The volume per atom across crystals of space group P4_2nm that contain fluorine and the search for a match

Our target is a volume per atom of 13.77 Å³, within 0.10 Å³, among 11 crystals of space group P4_2nm that contain fluorine. Candidates are calculated one at a time with PBE+U in VASP 6.6.1. For guidance we list the known mean atomic mass of each candidate:

<table>
<tr><th>candidate</th><th>mean atomic mass (u)</th></tr>
<tr><td>VMnAuF6</td><td>46.3</td></tr>
<tr><td>NaCrCoF6</td><td>27.5</td></tr>
<tr><td>NaNiRhF6</td><td>33.2</td></tr>
<tr><td>NaMnPdF6</td><td>33.1</td></tr>
<tr><td>LiNi2F6</td><td>26.5</td></tr>
<tr><td>CoAgRhF6</td><td>42.6</td></tr>
<tr><td>VAgF6</td><td>34.1</td></tr>
<tr><td>MnCuF6</td><td>29.1</td></tr>
<tr><td>GaTlFeF6</td><td>49.3</td></tr>
<tr><td>CrCuAgF6</td><td>37.5</td></tr>
<tr><td>MgCrHgF6</td><td>43.4</td></tr>
</table>

Earlier work on crystals of space group P4_2nm that contain fluorine shows that their mean atomic mass and volume per atom mostly rise together: a higher mean atomic mass tends to mean a larger volume per atom. This informs our choice. The search starts with VAgF6, which gives 17.39 Å³. This is too high, so we turn to a crystal with a lower mean atomic mass: LiNi2F6, whose mean atomic mass is 26.5 u. It gives 10.89 Å³. A linear estimate from the two latest results points to a mean atomic mass around 29.9 u, and MnCuF6 (29.1 u) is the nearest candidate still left. It gives 12.43 Å³. Drawing a straight line through the last two points, we expect the target at a mean atomic mass of roughly 31.4 u. NaMnPdF6, at 33.1 u, is the nearest of those remaining and gives 13.79 Å³. This is within the tolerance of the target value, so this crystal is the one we were looking for, found after four runs.